### Setting the volume per atom of SnBi2Te4 (I-4m2) through the pressure

The volume per atom of SnBi2Te4 (I-4m2) is to be brought to 33.180 Å³, within 0.100 Å³. The required pressure is found by runs with PET-OMAD-S, done in UPET. Runs are possible only at 0, 1, 2, 3 and 4 GPa.

At 0 GPa, a first value of 33.920 Å³ is obtained. The present value is too high. The side to search is set by a known relation: pressure lowers the volume per atom. Accordingly 2 GPa is used. It yields 32.407 Å³. By a linear estimate, about 1.0 GPa is needed. This is rounded to 1 GPa. There, 33.118 Å³ is obtained. This lies within the tolerance of the target. The search is finished after three runs.